We want to know at which pressure the mean nearest-neighbour distance of AgAu4Pd (P-6m2) comes to 2.6587 Å, allowing a deviation of 0.0030 Å. Calculations with PET-MAD-S 1.6 in UPET give the answer. Keep in mind that the settings are fixed in advance. Only 0, 3, 6, 9 and 12 GPa can be used.

The first run, at 6 GPa, gives 2.6770 Å.

At this point the value is too high. It is known that pressure usually brings the atoms closer together, so the search moves to 9 GPa. The result there is 2.6607 Å. Since this is close enough to 2.6587 Å, the search is complete.